Which share of S replaced by Te brings Pb4SeS3 (Pmmm) to the target volume per atom?

At which share of S replaced by Te does the volume per atom of Pb4SeS3 (Pmmm) come to 29.83 Å³, within 0.30 Å³? We answer this with PBEsol calculations in CP2K 2026.2. Calculations are only available at the following settings: 0, 33.3, 66.7 and 100 %.

At 0 %, the first run gives 27.57 Å³.

A first run at the outermost setting gave a value that was too low. The only way to go from there is toward the other end, so we tried 33.3 % next and got 29.71 Å³.

This is close enough to the target of 29.83 Å³, and the search ends after two runs.